**Searching crystals of space group I4/mcm for a target maximum zone-centre phonon frequency without LO shift**

We are looking among 11 crystals of space group I4/mcm for one with a maximum zone-centre phonon frequency without LO shift of 585.70 cm⁻¹, give or take 20.00 cm⁻¹. Candidates are calculated one by one with MACE-MPA-0 in MACE. Each candidate's mean atomic mass is known beforehand and is listed here.

| candidate | mean atomic mass (u) |
|---|---|
| AgAs2 | 85.90 |
| ScAlO3 | 23.99 |
| KInS2 | 54.51 |
| NaScTe2 | 80.79 |
| GaBiO3 | 65.34 |
| CaPbO3 | 59.05 |
| ScBiO3 | 60.39 |
| RbInS2 | 66.10 |
| CsInS2 | 77.96 |
| Ga2Ge | 70.69 |
| SrRuO3 | 47.34 |

The choice is guided by earlier results for crystals of space group I4/mcm, where a higher mean atomic mass usually came with a lower maximum zone-centre phonon frequency without LO shift.

First up is KInS2, with a maximum zone-centre phonon frequency without LO shift of 322.47 cm⁻¹. Too low. Next is SrRuO3, whose mean atomic mass is lower at 47.34 u, and it gives 593.52 cm⁻¹. So this is the one, and the search ends here.